The question for LaCd (CsCl type) is at which pressure its Fermi velocity reaches 3.494 ×10⁵ m/s, within 0.020 ×10⁵ m/s. We answer it with PBEsol calculations in FLEUR MaX-R8.1. The setup allows runs at 0, 1, 2 and 3 GPa only, and nothing in between.

The search begins at 0 GPa, with a result of 3.295 ×10⁵ m/s. The first run already used the setting at the end of the range, and its value came out too low. Only settings on one side remain, so the next run used 2 GPa, which gave 3.506 ×10⁵ m/s.

This lies close enough to the target value of 3.494 ×10⁵ m/s, so no further runs are needed. For exactly 3.494 ×10⁵ m/s, interpolation between the runs gives a setting of about 1.89 GPa.